**Finding the right pressure for a chosen volume per atom in La2TiRuO6 (P4/mmm)**

The aim is to find the pressure that gives La2TiRuO6 (P4/mmm) a volume per atom of 12.565 Å³, within 0.030 Å³. This is worked out with a series of calculations using SevenNet-l3i5 in SevenNet. Only 0, 2, 4, 6 and 8 GPa are available as settings for the runs.

At 0 GPa, the first calculation comes out at 12.627 Å³. With the current value too high, we can use a simple physical fact. Pressure lowers the volume per atom. Following this, the search moves to 2 GPa and obtains 12.490 Å³. The search ends without a match. Settings 0 GPa and 2 GPa sit next to each other and bracket the target of 12.565 Å³, but both results miss it by more than the tolerance. Of the two, 0 GPa comes closer, with 12.627 Å³. Drawing a straight line between them puts the target at roughly 0.9 GPa.